# Selection among crystals of space group Cm by formation energy

Among 15 crystals of space group Cm, one with a formation energy of -0.1637 eV/atom to within 0.0400 eV/atom is sought. Candidates are calculated one after another, using PBE+D3(BJ) in VASP.

The table below lists the mean nearest-neighbour distance of each candidate, taken from earlier calculations.

| candidate | mean nearest-neighbour distance (Å) |
|---|---|
| In3Sb3Te5SeS3 | 2.781 |
| CdSn5O6 | 2.203 |
| GeSnBi4Se8 | 2.833 |
| ZrHf3Te4Se2S2 | 2.668 |
| TiSnSe2S2 | 2.506 |
| Sn4Se5S3 | 2.650 |
| ReWSeS3 | 2.412 |
| Ga6Te2Se3S | 2.467 |
| TaMoAs2Cl2 | 2.476 |
| Hf2SiGeTe8 | 2.720 |
| ReMo2S6 | 2.388 |
| InBi2Sb3Te9 | 3.022 |
| GaInTeSe | 2.621 |
| InBiSb2Te6 | 3.004 |
| Mg2ZnSi3N6 | 1.780 |

Among crystals of space group Cm, a larger mean nearest-neighbour distance has in earlier results mostly gone with a higher formation energy, and the choice is made accordingly.

The search begins with TiSnSe2S2, which gives -0.7833 eV/atom. This is below the target, so a crystal with a larger mean nearest-neighbour distance is taken next: InBi2Sb3Te9, with a mean nearest-neighbour distance of 3.022 Å. It gives -0.1791 eV/atom. The result agrees with the target of -0.1637 eV/atom within the tolerance, and this crystal is therefore the one that was sought.